### Tuning the mean nearest-neighbour distance of YOs2 (P6_3/mmc) by varying the biaxial strain in the (0001) plane

Runs with r2SCAN in VASP were used to locate the biaxial strain in the (0001) plane at which the mean nearest-neighbour distance of YOs2 (P6_3/mmc) equals 2.7800 Å to within 0.0003 Å. We can run the calculations at 0, +1.2, +2.4 and +3.6 % and at no other setting.

Starting at +3.6 %, the result is 2.7818 Å. So far the value is too high. The next setting follows from the fact that stretching a crystal usually moves its atoms apart, which points to +2.4 %. Its result is 2.7800 Å. With this result inside the tolerance, the search is complete after two runs.